### Crystals of space group I-4m2: locating a crystal with a chosen volume per atom

The goal is a volume per atom of 20.6 Å³, within 0.6 Å³. We test 12 crystals of space group I-4m2 one by one, using PBEsol in VASP 6.6.1. The table lists the mean atomic mass of each candidate, which is already known.

```
candidate    mean atomic mass (u)
In2AgAsSe2                     95
Ta2Nb2CN2                      84
FeSbO4                         40
Al3Ga4BiAs6                    73
HfNbO4                         56
FeCo2Ni                        58
TaAl2Ir                       107
GaIn4As4P                      86
LaCoCuGe2                      81
Al2In2BN5                      36
LaGdAs2O8                      48
HfTiSi2S8                      45
```

This trend holds for crystals of space group I-4m2 in earlier results: a higher mean atomic mass mostly means a larger volume per atom. It guides the next choice.

The first candidate is GaIn4As4P. Its volume per atom comes out at 26.5 Å³. This is too high, so a crystal with a lower mean atomic mass is next: FeCo2Ni, with 58 u. It gives 10.6 Å³. Linear estimate: a mean atomic mass of about 76 u. Nearest remaining candidate: Al3Ga4BiAs6, at 73 u. Result: 23.9 Å³. We report a negative result. Based on the data and the selection rule, the sought crystal should have a mean atomic mass from 58 u to 73 u. The remaining candidates all lie outside this interval. Al3Ga4BiAs6 came closest, with 23.9 Å³.